A search among crystals of space group R-3m for a chosen transverse speed of sound

In this section I look among 14 crystals of space group R-3m for one whose transverse speed of sound is 3.8 km/s, to within 0.1 km/s. Each candidate was calculated in turn with PET-MAD-S 1.6, using UPET.

The table below gives the volume per atom for each candidate, as obtained in earlier calculations.

<table>
<tr><th>candidate</th><th>volume per atom (Å³)</th></tr>
<tr><td>Hg2AsI</td><td>27.73</td></tr>
<tr><td>Si3Ge3N8</td><td>9.03</td></tr>
<tr><td>CdPbSe2</td><td>26.06</td></tr>
<tr><td>SnPb6Se7</td><td>29.32</td></tr>
<tr><td>CuAuSn</td><td>19.12</td></tr>
<tr><td>K4CdSb2</td><td>44.91</td></tr>
<tr><td>LiSn2As2</td><td>23.54</td></tr>
<tr><td>MoSn3S8</td><td>23.62</td></tr>
<tr><td>Y4AlN5</td><td>13.40</td></tr>
<tr><td>Ge3Sn3N8</td><td>11.53</td></tr>
<tr><td>InSb</td><td>28.08</td></tr>
<tr><td>GaP</td><td>20.28</td></tr>
<tr><td>TaMoSi2</td><td>16.16</td></tr>
<tr><td>LiAu4</td><td>16.85</td></tr>
</table>

My choice is guided by earlier results for crystals of space group R-3m, in which those with a larger volume per atom mostly show a lower transverse speed of sound.

I began with TaMoSi2, for which the transverse speed of sound comes out as 2.7 km/s. As the value is too low, I went on to Si3Ge3N8, whose volume per atom of 9.03 Å³ is smaller. The calculation gives 6.3 km/s. A straight line through the last two results puts the target at a volume per atom of about 13.98 Å³. Of the remaining candidates, Y4AlN5 comes nearest, at 13.40 Å³, and it gives 4.0 km/s. The search therefore ends without a match. Taken together with the rule I followed in choosing candidates, the results so far place the wanted crystal at a volume per atom between 13.40 Å³ and 16.16 Å³, yet none of the candidates I have not tried falls in that interval. The nearest result came from Y4AlN5, at 4.0 km/s.